In this exercise, we search 8 crystals that contain iridium for one with a density of states near the Fermi level of 0.868 states/eV per atom, to within 0.030 states/eV per atom. Each candidate is calculated separately with rev-vdW-DF2 in CP2K 2026.2. Before these calculations, all structures were relaxed with PBEsol. We already know the mean atomic mass of all candidates. They are listed below.

```
candidate         mean atomic mass (u)
CuIr2 (I4/mcm)                   149.3
CeIr2P2 (P4/nmm)                 117.3
AgIrSi2 (Pmn2_1)                  89.1
Al2Ir (P4/mmm)                    82.1
ZrTiIr4 (F-43m)                  151.3
ZrTaZnIr (P4mm)                  132.4
IrRu (R-3m)                      146.6
IrSi (Pnma)                      110.2
```

We pick candidates with one trend in mind. In earlier results for crystals that contain iridium, a higher mean atomic mass mostly came with a higher density of states near the Fermi level.

For IrSi, our first candidate, the calculation gives 0.406 states/eV per atom.

The value is too low, so we choose IrRu, which has a higher mean atomic mass of 146.6 u. The calculation gives 0.893 states/eV per atom.

This is within the tolerance, so this crystal is the one we were looking for.